My aim was to find the biaxial strain in the (0001) plane for which the in-plane stress of Nb2AsC (P6_3/mmc) comes to 8.04 GPa with an accuracy of 0.80 GPa. I did this with r2SCAN in the unnamed plane-wave code. The settings available to me were -2.4, -1.2, +1.2 and +2.4 %, and no others.

For a starting point I chose −1.2 %. This gave −4.06 GPa. Because more stretching needs more tensile stress, and my value was too low, I tried +1.2 % next and obtained 4.15 GPa. A linear estimate from the last two runs put the target at about +2.3 %. I could not use that value exactly, so I ran +2.4 % instead and obtained 8.13 GPa. That is close enough to the target of 8.04 GPa, and the search ended after three runs.